Which biaxial strain in the (0001) plane gives the wanted mean nearest-neighbour distance for MoSe2 (R3m)

Question: at which biaxial strain in the (0001) plane does the mean nearest-neighbour distance of MoSe2 (R3m) come to 2.5463 Å, within 0.0005 Å? I answer it with rev-vdW-DF2 calculations in VASP. Runs are possible at -0.5, 0, +0.5 and +1 % only.

The first run, at 0 %, gives 2.5396 Å. Current result: too low. Because stretching a crystal usually moves its atoms apart, the next setting is +1 %. It gives 2.5465 Å. That meets the target of 2.5463 Å, and I end the search.